Among 8 crystals of space group P-6m2, we search for one with a minimum direct gap of 0.50 eV within 0.06 eV. Candidates are computed one by one using LDA (VWN) in FLEUR MaX-R8.1. The structures used here come from relaxations with PBEsol. Known values of mean atomic mass for all candidates are given in the following table.

| candidate | mean atomic mass (u) |
|---|---|
| Li6AsN | 16.3 |
| K2Be2SbAs | 48.8 |
| Sc5AlN6 | 28.0 |
| BaLiAs | 73.1 |
| Na2Be2SbAs | 43.4 |
| AlGaIn2O6 | 42.2 |
| SrCaO2 | 39.9 |
| AlGaIn2S6 | 51.9 |

Earlier results for crystals of space group P-6m2 indicate that those with a higher mean atomic mass mostly have a smaller minimum direct gap, which is used to guide the search. We begin with AlGaIn2S6, obtaining 0.26 eV. Since the value is too low, K2Be2SbAs is tried next, having a lower mean atomic mass of 48.8 u. It yields 0.54 eV. Matching the target of 0.50 eV, this crystal is the one sought, found after two runs.